Screening crystals of the CdI2 type by volume per atom

The search looks among 10 crystals of the CdI2 type for one with a volume per atom of 24.13 Å³ ± 0.50 Å³. Candidates are calculated one by one with PBEsol in VASP 6.6.1. The mean atomic mass of each candidate is known in advance:

| candidate | mean atomic mass (u) |
|---|---|
| TiO2 | 27 |
| TiS2 | 37 |
| WSe2 | 114 |
| NbH2 | 32 |
| WS2 | 83 |
| TiSe2 | 69 |
| MnPt2 | 148 |
| VSe2 | 70 |
| MgC2 | 16 |
| SrCl2 | 53 |

Earlier results for crystals of the CdI2 type show that those with a higher mean atomic mass mostly have a larger volume per atom. This guides the choice of candidates.

The search begins with SrCl2, which gives 33.11 Å³. Since the value is above the target, the next candidate has a lower mean atomic mass: MgC2 at 16 u, giving 8.35 Å³. A straight line through the last two results puts the target at a mean atomic mass of about 40 u. Of the remaining crystals, TiS2 comes nearest (37 u) and gives 18.31 Å³. No untried candidate has a mean atomic mass between 37 u and 53 u, the range that the results and the search rule point to. The search therefore ends without a result after three runs. The closest computed value was TiS2's, 18.31 Å³.